### Volume per atom as a means to set the pressure of NaCl (rock salt)

PBEsol+D3(BJ) calculations with VASP 6.6.1 locate the volume per atom giving NaCl (rock salt) a pressure of −1.6 GPa (tolerance 0.6 GPa). The accessible settings are restricted to 15.431, 20.749, 20.913 and 22.016 Å³.

We begin at 20.749 Å³ and obtain 0.1 GPa. The value is too high. Since a smaller volume means a higher pressure, the next setting is 22.016 Å³, which gives −1.5 GPa. This is within tolerance, and the search ends.